Biaxial strain in the (100) plane as a control on the minimum direct gap of BaCa2Ti3O9 (Cmmm)

At which biaxial strain in the (100) plane does the minimum direct gap of BaCa2Ti3O9 (Cmmm) come to 2.017 eV, within 0.007 eV? Calculations with PBEsol in GPAW are used to answer this. Only the settings 0, +0.5, +1 and +1.5 % were available for the runs.

Starting at 0 %, the calculation gives 2.057 eV. A value above the target came from the very first run, which used an extreme setting. Only the settings on the opposite side are left, and +1 % is tried next, giving 1.966 eV. The last two runs, joined by a straight line, point to about +0.44 %. The run is made at +0.5 %, the nearest available setting, with a result of 2.017 eV. Here the target of 2.017 eV is met within the tolerance, after three runs in total.